For AlB2As3 (P-6m2), we want the pressure at which its volume per atom equals 15.81 Å³ within 0.10 Å³. Runs with PBE+D3(BJ) in the unnamed plane-wave code settle this. The settings available for the runs were 0, 2, 4, 6 and 8 GPa, and no others.

Our first run is at 0 GPa, and it comes out at 17.49 Å³. The value so far is too high. Since pressure lowers the volume per atom, the next setting should lie on the side that corrects this, so we try 2 GPa, which gives 16.79 Å³. Going by a straight line through the last two runs, the target lies at about 4.8 GPa. So the next run is at 4 GPa, the nearest possible setting, which gives 16.28 Å³. Drawing a straight line through the last two results, we expect the target at about 5.8 GPa. The nearest setting we can use is 6 GPa. It gives 15.86 Å³. The result is within the tolerance, so the search is complete after four runs in total.